**Finding the pressure that gives Cu3Ir (Cmmm) a chosen lattice parameter a**

Suppose we need the lattice parameter a of Cu3Ir (Cmmm) to be 2.6620 Å, to within 0.0010 Å. At which pressure does that happen? Calculations with LDA in SIESTA 5.4.2 can tell us. For this question, the allowed settings are 0, 4, 8 and 12 GPa. A run at any other setting is not possible.

Our first try is at 12 GPa, and it gives 2.6329 Å.
So far the value is too low. Since pressure usually shortens the lattice parameters, the next setting should lie on the side this points to, so we try 8 GPa. It gives 2.6394 Å.
Right direction, not far enough. So the next setting is 4 GPa, and the result is 2.6516 Å.
Next, we draw a straight line through the last two points. It meets the target near 0.6 GPa, so we run at 0 GPa, the closest setting, and get 2.6622 Å.
That is within the tolerance of the target, so the search is finished.